## Reaching a chosen uniaxial stress in ScInN2 (Pna2_1) by adjusting strain along [100] under uniaxial stress

We want to find the strain along [100] under uniaxial stress at which ScInN2 (Pna2_1) attains a uniaxial stress of -2.83 GPa, to within 0.30 GPa. This is done with a series of calculations using PBEsol in Quantum ESPRESSO 7.5. A run is possible at each of -2.4, -1.2, +1.2 and +2.4 %, and these are the only settings we can use.

The search opens with a run at -1.2 %, and the result is -1.39 GPa. The result up to this point is too high. It is known that more stretching needs more tensile stress, so the setting has to be shifted accordingly, and with -2.4 % the calculation gives -2.73 GPa. That is within the tolerance around the target of -2.83 GPa, which brings the search to an end.